The aim is to find the pressure at which Li2S (antifluorite) attains a Young's modulus of 110.64 GPa, to within 2.00 GPa. Calculations with PBEsol in Quantum ESPRESSO 7.5 provide the answer. Runs are available at 0, 5, 10, 15 and 20 GPa and at no other settings.

The search starts at 0 GPa, where the result is 79.66 GPa. The initial run, at the extreme setting, undershoots. Since nothing lies further out, the search continues inward with 5 GPa, which returns 95.40 GPa.

Drawing a straight line through the two latest results puts the target near 9.8 GPa. At 10 GPa, the closest setting on offer, the result is 106.07 GPa. The last step goes the right way but not far enough, so the next run moves further, to 15 GPa, and gives 113.81 GPa. The neighbouring settings 10 GPa and 15 GPa give results on either side of 110.64 GPa, but neither falls within the tolerance. The closer of the two is 15 GPa, with 113.81 GPa. A straight line between the two results reaches the target at about 13.0 GPa.